**Finding a target formation energy among crystals that contain yttrium**

One candidate at a time, the formation energy of 11 crystals that contain yttrium is calculated with SevenNet-l3i5 in SevenNet 0.13.0 until one comes to −1.06 eV/atom, within 0.10 eV/atom.

Candidates and their mean nearest-neighbour distance, from prior calculations:

\begin{tabular}{lr}
\hline
candidate & mean nearest-neighbour distance (Å) \\
\hline
YGaSi (P-62m) & 2.65 \\
Y3AlC (Pm-3m) & 2.65 \\
La2LuYO6 (Pm) & 2.28 \\
YSc2AlO6 (P-6m2) & 2.03 \\
YAgTeS (R3m) & 2.84 \\
YNbO4 (P2/c) & 2.00 \\
YPdBi (half-Heusler) & 2.92 \\
YVSi2 (Pmc2\_1) & 2.56 \\
Y2TaNbO8 (C222) & 2.03 \\
Y2TaNbO8 (P2) & 1.99 \\
LaYSc2O6 (P3m1) & 2.19 \\
\hline
\end{tabular}

Earlier results for crystals that contain yttrium show that those with a larger mean nearest-neighbour distance mostly have a higher formation energy. This guides the choice.

Starting with YPdBi gives a formation energy of −0.95 eV/atom.

Since the value is above the target, a candidate with a smaller mean nearest-neighbour distance follows: YAgTeS, at 2.84 Å. Result: −1.07 eV/atom.

The target value −1.06 eV/atom is met by this crystal, and the search stops.